# Finding the biaxial strain in its plane that gives GeSeS (single layer) the wanted mean nearest-neighbour distance

The goal is a mean nearest-neighbour distance of 2.4774 Å for GeSeS (single layer), within 0.0020 Å. We vary the biaxial strain in its plane and calculate each setting with PET-OMat-S in UPET 0.3.1. We pick the answer from -1.6, -0.8, 0, +0.8 and +1.6 %, because those are the only settings we can run.

At 0 %, the first calculation yields 2.4943 Å. The current value is too high. Physics tells us that stretching a crystal usually moves its atoms apart. On that basis we pick −0.8 % next and get 2.4851 Å. A straight line through the last two points meets the target at roughly −1.47 %. At −1.6 %, the nearest setting, we get 2.4762 Å. That is close enough to the target of 2.4774 Å, and the search ends.